Using EAM in LAMMPS, the share of W replaced by Co was adjusted from run to run to bring the density of TaWMo (P3m1) to 15.591 g/cm³, within 0.200 g/cm³. The available settings are limited to 0, 33.3, 66.7 and 100 %.

The first run, at 100 %, gives 12.252 g/cm³. An undershoot at the very first run, which used the outermost setting, leaves a single direction open. Moving one step in that direction, to 66.7 %, gives 13.355 g/cm³. That moved towards the target without reaching it. Going further, to 33.3 %, yields 14.436 g/cm³. The last step went in the right direction but not far enough, so the next run is at 0 %, further on. It gives 15.514 g/cm³. The value is accepted, being within the tolerance, and the search ends.